## Finding the pressure that gives ZrO2 (fluorite) the maximum zone-centre phonon frequency without LO shift we want

Our goal here is a maximum zone-centre phonon frequency without LO shift of 550.26 cm⁻¹ for ZrO2 (fluorite), within 1.00 cm⁻¹. We vary the pressure and calculate each setting with PET-OMat-S in UPET. Here the calculations cover 0, 1.5, 3 and 6 GPa and no other settings.

Our first try is at 0 GPa, and it comes out at 545.18 cm⁻¹.

Starting at an end of the range, we get a value that is too low. That leaves one direction to search in. 1.5 GPa comes next and gives 550.62 cm⁻¹. This one lands close enough to 550.26 cm⁻¹, inside the tolerance, and the search ends.